**Adjusting the strain along [100] under uniaxial stress to set the uniaxial stress of Ag2S (Cmcm)**

Calculations with PBEsol in VASP 6.6.1 were made to find at which strain along [100] under uniaxial stress the uniaxial stress of Ag2S (Cmcm) would come to 1.107 GPa, with a tolerance of 0.200 GPa. Only the settings -3, -1.5, +1.5 and +3 % were open to calculation.

At −3 %, the first calculation yielded −0.933 GPa. So far the result had been too low. It is known that more stretching needs more tensile stress. The search therefore moved to −1.5 %, and this gave −0.489 GPa. By a linear estimate through the last two points, the target lay at about +3.9 %. At +3 %, the nearest setting that could be used, the result was 1.675 GPa. A straight line through the two most recent runs met the target at roughly +1.8 %. Since +1.5 % was the nearest available setting, it was taken next. It gave 0.779 GPa. Although the target of 1.107 GPa lay between the results of the adjacent settings +1.5 % and +3 %, neither result fell within the tolerance. +1.5 % came closest, giving 0.779 GPa. Interpolating linearly between the two results, the target would have been reached at about +2.0 %.